We want a crystal with an elastic constant C44 of 25.9 GPa, give or take 4.0 GPa, from a set of 12 crystals of four elements. Each candidate gets its own PET-MAD-S 1.6 calculation in UPET 0.3.1. Here is the mean nearest-neighbour distance of each candidate, from earlier calculations.

| candidate | structure | mean nearest-neighbour distance (Å) |
|---|---|---|
| Cs2TiWCl6 | P-3m1 | 2.700 |
| Al3In2AsP4 | R3m | 2.409 |
| RbSrInP2 | P-4m2 | 2.976 |
| HfGe2SnO8 | I-4 | 1.828 |
| Cd4Hg2Te3Se3 | P3m1 | 2.719 |
| TiSn3TeS7 | R3m | 2.535 |
| Ti4InGeC2 | P-6m2 | 2.310 |
| Zr4PdPt3Ge4 | P-43m | 2.669 |
| LiCuIBr | R3m | 2.536 |
| BaSrLi2H6 | P4/mmm | 2.090 |
| Al4SbAsP2 | R3m | 2.429 |
| Ta2Nb3VN6 | P3m1 | 2.194 |

The choice is guided by earlier results for crystals of four elements. There, crystals with a larger mean nearest-neighbour distance mostly had a lower elastic constant C44.

We start with LiCuIBr and get 5.8 GPa.

That is too low, so next is a crystal with a smaller mean nearest-neighbour distance. This is Al4SbAsP2, at 2.429 Å, and it gives 34.8 GPa.

That is above the target. A crystal with a larger mean nearest-neighbour distance should help, so TiSn3TeS7 (2.535 Å) is next, giving 26.6 GPa.

This is the crystal we were looking for, so the search stops here.